For TaC (rock salt), the strain along [111] under uniaxial stress giving a mean nearest-neighbour distance of 2.236 Å within 0.001 Å is located with rev-vdW-DF2 calculations in VASP 6.6.1. Calculations are available only at -2, -1, 0, +1 and +2 %.

The first run, at 0 %, gives 2.233 Å. Because stretching a crystal usually moves its atoms apart, a value that is too low calls for +1 %. This gives 2.236 Å. The result matches the target of 2.236 Å within tolerance, and no further runs are needed.